Our question: which of 12 crystals that contain sulfur has a band gap of 1.604 eV, within 0.100 eV? We calculate the band gap for one candidate at a time, with TPSS in VASP.

The mean atomic mass needs no new calculation. Here are the known values for all candidates.

\begin{tabular}{lr}
\hline
candidate & mean atomic mass (u) \\
\hline
CdZnS2 (P-4m2) & 60.48 \\
V3S2 (R32) & 43.39 \\
MgS (P6\_3mc) & 28.18 \\
SnSO3 (P2\_1/m) & 39.75 \\
Cd2TeS (R3m) & 96.12 \\
Zn3CdS4 (P-43m) & 54.60 \\
Mg2SeS (P3m1) & 39.91 \\
Ga2In6Te7S (Amm2) & 109.60 \\
PbS (rock salt) & 119.63 \\
Ge2TeS (P4/mmm) & 76.23 \\
GeS (rock salt) & 52.34 \\
SrSO3 (P2\_1/m) & 33.54 \\
\hline
\end{tabular}

For crystals that contain sulfur, past results show a trend. When the mean atomic mass is higher, the band gap is mostly smaller. We let this guide the search.

Our first calculation is for PbS. It gives 0.460 eV. Since the value is too low, a crystal with a lower mean atomic mass is chosen next. This is Cd2TeS, with 96.12 u, and it gives 0.235 eV. This is a setback. Cd2TeS took us away from the target, against the rule of thumb. The mean atomic mass alone does not decide the result. We go on. With the result below the target, the search moved to CdZnS2, whose mean atomic mass is lower at 60.48 u, and obtained 1.561 eV. This crystal is the one we were looking for.